At which pressure does BaCaZr2O6 (P4/mmm) have a mean nearest-neighbour distance of 2.234 Å, within 0.002 Å? The calculations below, done with rigid-ion Morse in LAMMPS 22 Jul 2025, answer this. We can only run the calculations at 0, 3, 6 and 12 GPa.

The first run, at 0 GPa, gives 2.244 Å. The value so far is too high. Since pressure usually brings the atoms closer together, the next run was 3 GPa, which gave 2.233 Å. The result is within the tolerance. The search is finished after two runs. Exactly 2.234 Å would correspond to about 2.73 GPa, by interpolation between the runs.